## Screening crystals that contain lanthanum for a prescribed mean nearest-neighbour distance

Among 11 crystals that contain lanthanum, we seek one with a mean nearest-neighbour distance of 3.128 Å within 0.030 Å. The mean nearest-neighbour distance is calculated for one candidate at a time with PET-MAD-S 1.6 in UPET.

The mean atomic mass of each candidate, already known, is listed below.

```
candidate,structure,mean atomic mass (u)
La4Cu2AgHgSb8,I-42m,122.83
La2InAgSb4,P-4m2,123.44
LaIrGe3,I4mm,109.80
LaSc2Ga3N6,P3m1,43.50
LaYRu6Si4,P6/mmm,78.88
LaCuSbCl,R3m,89.92
LaAlSe3,R-3c,80.56
LaN,rock salt,76.46
La3SiI5,P-1,119.92
LaYV2O8,I-4m2,38.14
LaRu2P2,I4/mmm,80.60
```

For crystals that contain lanthanum, prior data suggest that the mean atomic mass and the mean nearest-neighbour distance rise together: a higher mean atomic mass mostly coincides with a larger mean nearest-neighbour distance. This relation is used to guide the search. The first candidate is LaIrGe3, with a calculated mean nearest-neighbour distance of 2.590 Å. The value lies below the target. The next candidate, La2InAgSb4, has a higher mean atomic mass of 123.44 u and gives 3.123 Å. Its result meets the target of 3.128 Å, so this is the crystal that was looked for.